At which strain along [100] under uniaxial stress does the band gap of YNbO4 (C2/c) come to 3.45 eV, within 0.01 eV? I used PBE calculations in CP2K to find out. Before the calculations, the crystal structures had been relaxed with PBEsol. Calculations are possible at -2.4, -1.6, -0.8 and 0 % only, and at no other setting.

I started at -0.8 %, which gives 3.53 eV. The value is too high. With a single run the direction is not yet clear, so I tried 0 % next, which gives 3.57 eV.

Drawing a straight line through the last two points puts the target at about -2.40 %. At -2.4 %, the closest available setting, the result is 3.45 eV. This is within the tolerance, so I ended the search here.